### Volume per atom of SrSe (rock salt) as a function of strain along [110] under uniaxial stress

At which strain along [110] under uniaxial stress does SrSe (rock salt) attain a volume per atom of 31.115 Å³, within a tolerance of 0.020 Å³? Calculations with MACE-MPA-0 in MACE 0.3.16 are used to answer this. The set of admissible settings is restricted to -2.4, -1.6, -0.8 and 0 %.

Starting at 0 %, the value obtained is 31.242 Å³. With the value too high, the relation that stretching a crystal usually gives it more volume determines the side on which to continue. The run at -0.8 % returns 31.115 Å³. This value agrees with the target of 31.115 Å³ within the tolerance, so no further run is required.